At which biaxial strain in the (0001) plane does the band gap of SiC (wurtzite) come to 2.223 eV? The tolerance is 0.010 eV. Runs are done with PBEsol in FLEUR MaX-R8.1. Calculations can be done for -0.8, 0, +0.8 and +1.6 % and for no other settings.

First setting 0 %. The value comes out as 2.127 eV.
The value lies below the target. A second run at +1.6 % should show the direction. It gives 2.256 eV.
The target lies between the results at 0 % and +1.6 %. The next run is at +0.8 %, between the two. It gives 2.223 eV.
This is within the tolerance. The search ends here.